**The biaxial strain in the (001) plane at which Ge (P4_32_12) reaches a target minimum direct gap**

At which biaxial strain in the (001) plane does the minimum direct gap of Ge (P4_32_12) come to 1.049 eV, within 0.006 eV? I answered this with calculations using HSE06 in VASP. Only -0.5, 0, +0.5 and +1 % can be used as settings.

At 0 %, the first calculation yields 1.018 eV. The result falls short of the target, but from one run I cannot tell whether to increase or decrease the setting. A second run at +1 % gives 0.929 eV.

A straight line through the last two runs reaches the target at about −0.35 %. The nearest available setting is −0.5 %, which gives 1.048 eV. This falls within the tolerance, which ends the search after three runs.

The following table gives the complete sequence of runs described above.

```
strain (%)  minimum direct gap (eV)
0                             1.018
1                             0.929
−0.5                          1.048
```